# The minimum direct gap of KLaTi2O6 (Amm2) as a function of strain along [100] under uniaxial stress

We ask at which strain along [100] under uniaxial stress the minimum direct gap of KLaTi2O6 (Amm2) reaches 2.098 eV, within 0.010 eV, and answer with PBEsol calculations in VASP. Runs are available at -2, -1, 0, +1 and +2 % and at no other setting.

A first calculation at -2 % gives 2.264 eV. With the first run at an end setting already too high, the search continues in the one direction left open. It tries 0 % and obtains 2.045 eV. Since the results at -2 % and 0 % bracket the target, the next run uses -1 %, which lies between them, and yields 2.096 eV. With this the search reaches 2.098 eV within the tolerance and stops.